A worked search: the minimum direct gap of crystals that contain sulfur

Which of 11 crystals that contain sulfur had a minimum direct gap of 1.8 eV, within 0.1 eV? To find out, we calculated the minimum direct gap of one candidate at a time, using vdW-DF-cx in Quantum ESPRESSO. As a first step, done beforehand, the crystal structures had been relaxed with PBEsol.

For every candidate, the mean atomic mass was known in advance. It is given in the table below.

\begin{tabular}{lrr}
\hline
candidate & structure & mean atomic mass (u) \\
\hline
Zn2CdSe2S & P3m1 & 72.20 \\
AlGaCu2S4 & I-4 & 44.00 \\
GaCu2BS4 & I-4 & 41.98 \\
AgBi2S3Cl & P2\_1/m & 93.92 \\
Pb5TeSe2S2 & R-3m & 138.57 \\
MgTiBi2S6 & R3 & 68.25 \\
Na3SbS4 & I-43m & 39.87 \\
MgTiSb2S6 & R3 & 50.81 \\
MgPbS2 & Pmmn & 73.91 \\
Cd5SeS4 & Cm & 76.93 \\
CaMgS2 & R-3m & 32.13 \\
\hline
\end{tabular}

Our choice was guided by earlier results for crystals that contain sulfur. In those, a higher mean atomic mass had mostly come with a smaller minimum direct gap.

The search started with CaMgS2. The calculation gave 3.7 eV.

The last value was too high, so we looked for a higher mean atomic mass. With 93.92 u, AgBi2S3Cl fit, and it gave 1.2 eV.

A straight line through the last two results gave about 79.09 u for the mean atomic mass we needed. The closest candidate still available was Cd5SeS4, at 76.93 u, and it gave 0.8 eV.

The calculation for Cd5SeS4 moved away from the target. This went against the rule of thumb, so the mean atomic mass did not tell the whole story. The search continued. Since the value was too low, the next candidate needed a lower mean atomic mass. We took GaCu2BS4 (41.98 u), which gave 1.8 eV.

This crystal met the target of 1.8 eV within the tolerance, so we stopped.